**Selecting from crystals that contain niobium by their transverse speeds of sound**

The task is to find, among 10 crystals that contain niobium, one whose transverse speed of sound is 4.4 km/s within 0.1 km/s. Candidates are calculated one by one with LDA, using VASP. Each candidate has a volume per atom known from earlier calculations. These values appear in the following table.

```
candidate	structure	volume per atom (Å³)
TaNb	CsCl type	17.38
NbZn3	Cu3Au type	14.19
Ta2NbN3	R32	10.50
TaNbN2	Pmm2	10.50
K2TaNbO6	P4/mmm	12.42
NbV	CsCl type	15.05
NbB2	P6/mmm	8.96
BaNbSO2	P4/mmm	16.32
HfNbN2	P4/mmm	10.73
NbAlPb2O6	P4/mmm	11.86
```

Earlier results for crystals that contain niobium show that those with a larger volume per atom mostly have a lower transverse speed of sound. This trend guides the choice of candidates.

Calculated first, NbV has a transverse speed of sound of 1.3 km/s.

Being too low, the value points to a smaller volume per atom. Accordingly, NbB2 (8.96 Å³) is calculated next, giving 5.7 km/s.

Fitting a straight line to the last two results gives about 10.76 Å³ as the volume per atom for the target. With 10.73 Å³, HfNbN2 is the nearest candidate left, and it comes out at 3.8 km/s.

Below the target as it is, this result calls for a crystal with a smaller volume per atom. The choice falls on Ta2NbN3, with 10.50 Å³, which gives 4.4 km/s.

This crystal is the one sought, and the search ends after four runs.